Searching crystals that contain vanadium for a target elastic constant C11

There are 10 crystals that contain vanadium to choose from. We want one with an elastic constant C11 of 106.8 GPa, give or take 20.0 GPa. We calculate one candidate at a time with PET-OMat-S in UPET.

For each candidate, the mean nearest-neighbour distance is already known from earlier calculations. The table shows these values.

| candidate | structure | mean nearest-neighbour distance (Å) |
|---|---|---|
| VMoN2 | P-6m2 | 2.1131 |
| VCoSi4 | R-3m | 2.3519 |
| Nb4V2C3N3 | P3m1 | 2.1564 |
| V2Ga3As3 | R32 | 2.6150 |
| TaV5N6 | P-6m2 | 2.0873 |
| SrVAs2 | I4/mmm | 2.7495 |
| ScVAlC | P-6m2 | 2.3130 |
| VCo2Si | Heusler | 2.4561 |
| Ta2Nb3V2C7 | R3m | 2.1830 |
| V2NiMoSi2 | R3m | 2.4346 |

The choice was guided by earlier results for crystals that contain vanadium. In that group, those with a larger mean nearest-neighbour distance mostly have a lower elastic constant C11.

The first candidate is VMoN2. Its elastic constant C11 comes out as 591.7 GPa. Since the result is too high, we look for a larger mean nearest-neighbour distance. V2Ga3As3 has 2.6150 Å. Its result is 112.1 GPa. The value is close enough to 106.8 GPa. This crystal is the answer.